My aim in this section is to find the biaxial strain in the (0001) plane at which PbSb2O6 (P-31m) attains a volume per atom of 15.31 Å³, to within 0.04 Å³. The calculations were done with MACE-MPA-0, using MACE. Calculations are available only at the following settings: -4.5, -3, -1.5 and 0 %.

At -4.5 %, the starting point, the result is 14.53 Å³. The value so far is too low. Since stretching a crystal usually gives it more volume, I move to -1.5 %, which gives 15.04 Å³. The straight line through the previous two results meets the target near +0.1 %. I chose 0 % as the closest setting and obtained 15.29 Å³. That is close enough to 15.31 Å³, and the search is complete.